This search varies the pressure for LiZnP (half-Heusler) until its mean nearest-neighbour distance comes within 0.005 Å of 2.397 Å. Each run uses LDA in Quantum ESPRESSO. Runs are possible only at 0, 3, 6 and 12 GPa.

The first run, at 0 GPa, gives 2.424 Å.

The value so far is too high. Since pressure usually brings the atoms closer together, the next run uses 3 GPa. It gives 2.396 Å.

With this result inside the tolerance, the search ends. It takes two runs in all.

To reach 2.397 Å exactly, interpolation suggests a setting of about 2.89 GPa.